Search for a target mean nearest-neighbour distance among crystals that contain hafnium

We search 12 crystals that contain hafnium for a mean nearest-neighbour distance of 2.6173 Å, allowing a tolerance of 0.0300 Å. Each candidate is treated individually with VASP 6.6.1 at the PBE+rVV10L level. The candidates and their known mean atomic mass are listed as follows.

| candidate | mean atomic mass (u) |
|---|---|
| HfC (P6_3mc) | 95 |
| SrCaHfRuO6 (I-4) | 50 |
| HfSe2 (CdI2 type) | 112 |
| KLaHf2O6 (P4/mmm) | 63 |
| HfVSe4 (P4/mmm) | 91 |
| Sr2HfRuO6 (I4/m) | 55 |
| Hf3Ge4Sn (P-43m) | 118 |
| ZrHf3C4 (Pm-3m) | 84 |
| HfTiSe4 (Imma) | 90 |
| HfTiO4 (Pc) | 48 |
| HfRu2N3 (P-3m1) | 70 |
| ZrHfSe4 (P4/mmm) | 98 |

For crystals that contain hafnium, prior data suggest that the mean atomic mass and the mean nearest-neighbour distance rise together: a higher mean atomic mass mostly coincides with a larger mean nearest-neighbour distance. This relation is used to guide the search.

We begin with ZrHfSe4, for which the mean nearest-neighbour distance comes out as 2.8311 Å.

The result being too high, the search proceeds to ZrHf3C4, whose mean atomic mass of 84 u is lower. It returns 2.3269 Å.

From a straight line through the last two results, a mean atomic mass of about 92 u is expected to meet the target. The remaining candidate nearest to this is HfVSe4, at 91 u, giving 2.7434 Å.

A linear estimate places the target at a mean atomic mass of about 89 u. Among the candidates still available, HfTiSe4 (90 u) lies nearest and returns 2.5973 Å.

This crystal is therefore the one sought, and the search ends after four runs.